Which biaxial strain in the (010) plane gives TiTaSi2 (Cmmm) the maximum zone-centre phonon frequency without LO shift we want?

The goal is to find the biaxial strain in the (010) plane that brings the maximum zone-centre phonon frequency without LO shift of TiTaSi2 (Cmmm) to 371.98 cm⁻¹, with a tolerance of 2.00 cm⁻¹. Each run is a PET-OMAD-S calculation in UPET 0.3.1. Keep in mind that runs exist for -0.8, 0, +0.8 and +1.6 % only.

Starting at 0 %, we obtain 388.72 cm⁻¹.

We are above the target. To find out which direction helps, we run at +1.6 % as well, which gives 358.36 cm⁻¹.

A linear estimate based on the last two runs points to about +0.88 %. We take the nearest available setting, +0.8 %, which gives 373.16 cm⁻¹.

This meets the target: at +0.8 % the result is 373.16 cm⁻¹, after three runs in total.